For Pd2Si (P-62m), I'm looking for the share of Si replaced by Ge that gives a mean nearest-neighbour distance of 2.560 Å ± 0.004 Å, using PBE in Quantum ESPRESSO 7.5. For this check, the available settings are 0, 33.3, 66.7 and 100 %, so the answer has to come from one of those.

Starting point 66.7 %, result 2.503 Å. Below target. To see which way to go, the next run is at 33.3 %, with 2.501 Å. The last step went the wrong way, so next is 100 %, on the other side. It gives 2.561 Å. Close enough to the target of 2.560 Å. Done after three runs. If one wanted exactly 2.560 Å, interpolation points to about 99.4 %.